Here the aim is to find, among 13 crystals that contain tellurium, one with a density of 4.427 g/cm³, within 0.200 g/cm³. The calculations use PBE in the unnamed plane-wave code and cover one candidate at a time. The candidates and their known values of mean atomic mass are shown below.

```
candidate  structure  mean atomic mass (u)
Mg2CdTe3        P3m1                  90.6
PbTe       rock salt                 167.4
GeSn2Te4        C2/m                 117.2
Sn2Te      CdI2 type                 121.7
Na2V2Te3      P4/mmm                  75.8
Ti3Mo2Te3       P4mm                  89.8
GaBiTe2Se      I-4m2                 122.6
NaInTe          Pmmm                  88.5
MoTe2            P-1                 117.0
SnTe            Cmcm                 123.2
Mg5Te         P6/mmm                  41.5
Mg3Te2O       I4/mmm                  57.4
CdTe            Pnma                 120.0
```

For crystals that contain tellurium, a higher mean atomic mass mostly goes with a higher density. The search uses this as a guide.

The first calculation is for Mg5Te. Its density is 2.567 g/cm³. This falls short of the target. The next crystal, Na2V2Te3, has a higher mean atomic mass of 75.8 u. Its result is 4.423 g/cm³. That matches the target. No further crystal needs to be checked.